## Matching a wanted volume per atom within crystals of space group C2

Among 14 crystals of space group C2, one with a volume per atom of 11.2 Å³ (tolerance 0.7 Å³) is sought. Each candidate is calculated separately, PBEsol in GPAW. Candidates with their known mean atomic mass:

```
candidate,mean atomic mass (u)
Zr3Hf3O2,105.14
In4NiAuSn4,118.98
Si2Ge3SnN8,36.06
AlCuSb2P2,66.00
Te11Se,123.55
HfTiSi2Ge2,71.30
AlInCdTe2S2,81.93
Si2Se3S,54.19
SnSiO4,35.13
Al2GaIn4As7,79.10
SiC,20.05
WSi3O8,33.01
LiAgP2Se6,65.06
Ta2ZnO6,58.14
```

Among crystals of space group C2, a higher mean atomic mass has mostly gone with a larger volume per atom in earlier results. The search uses this to pick candidates. Run 1, AlCuSb2P2: 20.8 Å³. To bring the value down, SiC is chosen for its lower mean atomic mass (20.05 u). Result: 10.6 Å³. This crystal meets the target within the tolerance. The search stops here.